Candidates from a set of 10 crystals of space group P-6m2 that contain bismuth are calculated in turn, with PBEsol in VASP, until one has an elastic constant C11 within 5 GPa of 128 GPa. Earlier calculations give the mean nearest-neighbour distance for every candidate. The values are as follows.

| candidate | mean nearest-neighbour distance (Å) |
|---|---|
| Na6BiSb | 3.1206 |
| BaLiBi | 3.0984 |
| GaInBi2O6 | 2.0918 |
| Au2SnBi | 2.8252 |
| CuAgBi2O4 | 2.0338 |
| Ni2BiAs | 2.4641 |
| K2Be2BiAs | 2.7356 |
| InNi3Bi | 2.5066 |
| ScAlBi2O6 | 2.0453 |
| Cu2SnBi | 2.6098 |

The choice is guided by earlier results for crystals of space group P-6m2 that contain bismuth. In these, a larger mean nearest-neighbour distance mostly accompanies a lower elastic constant C11.

For the first candidate, Au2SnBi, the calculated elastic constant C11 is 110 GPa. A value below the target calls for a smaller mean nearest-neighbour distance. The choice is K2Be2BiAs, whose mean nearest-neighbour distance is 2.7356 Å, and its result is 100 GPa. The result for K2Be2BiAs moved away from the target, against the rule of thumb. The mean nearest-neighbour distance is evidently not all that counts. The search continues. A value below the target calls for a smaller mean nearest-neighbour distance. The choice is InNi3Bi, whose mean nearest-neighbour distance is 2.5066 Å, and its result is 191 GPa. The last two results, taken on a straight line, point to a mean nearest-neighbour distance near 2.6651 Å. The next candidate is therefore Cu2SnBi, at 2.6098 Å, which gives 125 GPa. The result matches the target of 128 GPa within the tolerance. This crystal is the one looked for.